### Search for a specified minimum direct gap in crystals that contain selenium

Using LDA in GPAW 26.7.0, we calculate the minimum direct gap of 14 crystals that contain selenium one by one until a value of 0.414 eV, within 0.070 eV, is found.

For each candidate, the volume per atom from earlier calculations is given below.

\begin{tabular}{lrr}
\hline
candidate & structure & volume per atom (Å³) \\
\hline
GaCuTeSe & I2\_12\_12\_1 & 23.36 \\
GeSe2 & P3\_221 & 24.95 \\
Y2CdSe4 & spinel & 27.01 \\
Zn6TeSe5 & R3 & 22.30 \\
Be2SeS & P-4m2 & 15.14 \\
Rb2AlInSe4 & I-42m & 27.00 \\
GaSe & C2/m & 23.32 \\
MgZnSe2 & P3m1 & 23.34 \\
Al3Ga5Se8 & P3m1 & 23.63 \\
BiAsTeSe2 & R3m & 25.66 \\
WMoSe2S2 & P3m1 & 18.15 \\
Mg2AlCuSe4 & I-42m & 22.91 \\
BaSe3 & P-42\_1m & 26.10 \\
GaInSe2 & P6\_3mc & 25.63 \\
\hline
\end{tabular}

The choice of candidates follows a trend from earlier results for crystals that contain selenium: a larger volume per atom mostly comes with a smaller minimum direct gap. We start with Mg2AlCuSe4, which gives 1.459 eV. Being above the target, the result calls for a larger volume per atom. The next candidate, Y2CdSe4 at 27.01 Å³, gives 0.385 eV. It is the crystal that was looked for, and the search ends here.